### Search over share of Se replaced by S for a target formation energy of Ge2Sn2TeSe3 (Pm)

The aim is a formation energy of -0.28 eV/atom for Ge2Sn2TeSe3 (Pm), within 0.01 eV/atom, and the share of Se replaced by S needed for it is determined by calculation (rev-vdW-DF2, Quantum ESPRESSO 7.5). Calculations can be carried out only at the following settings: 0, 33.3, 66.7 and 100 %.

A first run was made at 33.3 %, giving -0.31 eV/atom.
As the value is too low and the direction could not yet be judged, a second run was carried out at 66.7 %. A value of -0.33 eV/atom was obtained.
Since the last step moved away from the target, a run on the other side, at 0 %, was made and gave -0.28 eV/atom.
The result lies within the tolerance of the target, and no further runs are made. In total, three runs were required.